The task is to find one of 11 crystals of space group C2/m whose maximum zone-centre phonon frequency without LO shift is 613.7 cm⁻¹, within 20.0 cm⁻¹. The maximum zone-centre phonon frequency without LO shift is obtained from calculations with PET-OMat-S in UPET, made for a single candidate at a time. Previous calculations have already established the mean nearest-neighbour distance of the candidates, and these values are listed here.

```
candidate      mean nearest-neighbour distance (Å)
TaFePb2O6                                    2.134
CrMoB8                                       1.837
Na2TaNbP4                                    2.634
Ti3WO8                                       1.977
Sc7AlN8                                      2.207
Ti5Te2Se2                                    2.653
CoNi5                                        2.471
Ni2PbAs2H2O10                                1.620
TaNb2C3                                      2.235
Hf3Co4Ni2Si6                                 2.364
Pb2BiPS6                                     2.472
```

Earlier results for crystals of space group C2/m show that those with a larger mean nearest-neighbour distance mostly have a lower maximum zone-centre phonon frequency without LO shift. This guides the choice among the candidates. The search starts with Ni2PbAs2H2O10, and the result is 3422.3 cm⁻¹. The value is above the target, and the next candidate is therefore Ti5Te2Se2, whose mean nearest-neighbour distance of 2.653 Å is larger. Its result is 292.9 cm⁻¹. Taking the last two results as lying on a straight line, one expects the target near a mean nearest-neighbour distance of 2.547 Å. We therefore calculate Pb2BiPS6, whose mean nearest-neighbour distance of 2.472 Å is the closest left, and obtain 309.4 cm⁻¹. As the last result is too low, we move to Hf3Co4Ni2Si6, whose mean nearest-neighbour distance is smaller at 2.364 Å, and obtain 505.8 cm⁻¹. A straight line through the last two results puts the target at a mean nearest-neighbour distance of about 2.305 Å. Of the candidates left, TaNb2C3 comes nearest, with 2.235 Å, and it gives 701.9 cm⁻¹. Taken together, the results so far and the rule that guided the search place the wanted crystal at a mean nearest-neighbour distance between 2.235 Å and 2.364 Å. None of the candidates not yet computed falls within that interval, so the search ends here without a match. The closest result was that of TaNb2C3, at 701.9 cm⁻¹.